The question is at which strain along [0001] under uniaxial stress the density of SiC (R3m) reaches 3.19 g/cm³, within 0.01 g/cm³. Calculations with r2SCAN in VASP answer it. No runs can be made at settings other than 0, +1.2, +2.4 and +3.6 %.

The search starts at 0 %. The result is 3.22 g/cm³. Status: the value is too high. Known relation: stretching a crystal usually lowers its density. Next setting: +2.4 %. Result: 3.16 g/cm³.

A straight line through the last two runs reaches the target at about +1.2 %. The nearest available setting is +1.2 %. It gives 3.19 g/cm³. The condition is fulfilled. No further runs are needed.